Here the search runs over 9 crystals that contain indium, seeking a Fermi velocity of 10.97 ×10⁵ m/s within 0.30 ×10⁵ m/s. We compute one candidate at a time, with PBE+D3 in CP2K 2026.2. From earlier calculations, the candidates have these values of mean nearest-neighbour distance:

| candidate | structure | mean nearest-neighbour distance (Å) |
|---|---|---|
| In2AsN | P3m1 | 2.319 |
| GaIn2 | I4/mmm | 3.128 |
| AlInAsN | Pmm2 | 2.133 |
| InSe | zinc blende | 2.831 |
| LiIn | R-3m | 3.007 |
| InAs | P4/mmm | 2.875 |
| InAu | CsCl type | 2.998 |
| In2SbN | R3m | 2.372 |
| InAg | CsCl type | 3.009 |

For crystals that contain indium, previous results suggest that the Fermi velocity is mostly higher where the mean nearest-neighbour distance is larger. The choice is guided by this. For the first candidate, In2AsN, the calculation gives 3.43 ×10⁵ m/s. To bring the value up, we pick GaIn2, whose mean nearest-neighbour distance of 3.128 Å is larger. This yields 11.16 ×10⁵ m/s. The search is therefore over: this crystal meets the requirement.